**Search for a target maximum zone-centre phonon frequency without LO shift among crystals that contain silver**

This search aims to identify, among 10 crystals that contain silver, one whose maximum zone-centre phonon frequency without LO shift equals 186.0 cm⁻¹ within 5.0 cm⁻¹. The maximum zone-centre phonon frequency without LO shift of each candidate is computed individually with MACE-MPA-0 in MACE. For each candidate, the mean nearest-neighbour distance has already been calculated. The values are as follows.

| candidate | structure | mean nearest-neighbour distance (Å) |
|---|---|---|
| CoCu2Ag | C2/m | 2.5903 |
| Ta2Ag3 | I4/mmm | 2.8134 |
| In4CuAg | I422 | 2.8779 |
| ErNi4Ag | F-43m | 2.5918 |
| CuAgGeSe3 | Cm | 2.4425 |
| CuAg2Bi | P3m1 | 2.7816 |
| CoCu3Ag | Imm2 | 2.5438 |
| AgSiBO4 | I-4 | 1.6429 |
| TiAlAgTe4 | I-4 | 2.6731 |
| CoAgSn2 | P-3m1 | 2.6367 |

Earlier results for crystals that contain silver show that those with a larger mean nearest-neighbour distance mostly have a lower maximum zone-centre phonon frequency without LO shift. This guides the choice of candidates.

The first candidate is Ta2Ag3, with a calculated maximum zone-centre phonon frequency without LO shift of 151.2 cm⁻¹.

As the value is too low, a candidate with a smaller mean nearest-neighbour distance is selected, namely CuAg2Bi, with 2.7816 Å. Its result is 160.5 cm⁻¹.

Since the value falls short of the target, the next candidate should have a smaller mean nearest-neighbour distance. The calculation for TiAlAgTe4, whose mean nearest-neighbour distance is 2.6731 Å, gives 249.7 cm⁻¹.

This concludes the search without a suitable crystal. The computed values, read together with the search rule, indicate that the wanted mean nearest-neighbour distance lies between 2.6731 Å and 2.7816 Å. The list of untried candidates contains none in that range. The nearest result was 160.5 cm⁻¹, found for CuAg2Bi.